For V3In3N8 (P-6), the question is what biaxial strain in the (0001) plane gives a volume per atom of 14.935 Å³, within 0.030 Å³. Runs at different settings were calculated in VASP 6.6.1 with PBE. Only a fixed set of settings is available for the runs, namely -2.4, -1.6, -0.8 and 0 %.

The value at 0 %, the first setting tried, is 15.274 Å³. The current result is too high. From physics it is known that stretching a crystal usually gives it more volume. Following this, the next run used −1.6 % and gave 14.934 Å³. This meets the target of 14.935 Å³ within the tolerance, and the search ends. Interpolation between the runs gives about −1.595 % as the setting for exactly 14.935 Å³.